### A screen of crystals of space group Imm2 that contain phosphorus by minimum direct gap

Which of 12 crystals of space group Imm2 that contain phosphorus had a minimum direct gap of 0.59 eV, within 0.06 eV? The minimum direct gap was calculated for one candidate at a time with LDA in SIESTA. Earlier calculations had already given the volume per atom of each candidate, as listed below.

```
candidate    volume per atom (Å³)
Ga2InAs2P                    23.2
Ga3Sb2P                      25.2
GaB3P2N2                     13.8
AlGaInP3                     21.6
AlGa2AsP2                    20.7
Ga2BAs2P                     18.2
AlGa2P3                      20.0
Al2In3Sb3P2                  28.1
In3AsP2                      25.9
Ga2BP3                       16.7
Al4GaP5                      20.1
AlB7P8                       16.3
```

Previous calculations on crystals of space group Imm2 that contain phosphorus had shown a tendency for the minimum direct gap to be smaller when the volume per atom was larger. That tendency guided which candidate came next.

The calculation for In3AsP2, the first candidate, gave 0.35 eV.

That was too low, so the next candidate had a smaller volume per atom: Ga3Sb2P, with 25.2 Å³. It gave 0.18 eV.

Contrary to the rule of thumb, Ga3Sb2P took the value further from the target. The volume per atom alone did not decide the outcome, and the search continued. With the result too low, the next pick was Ga2InAs2P, whose volume per atom was smaller at 23.2 Å³. It gave 0.30 eV.

A linear estimate from the last two results pointed to a volume per atom of roughly 18.4 Å³. The closest candidate left was Ga2BAs2P (18.2 Å³), which gave 0.61 eV.

With that result, the search had found its crystal after four runs.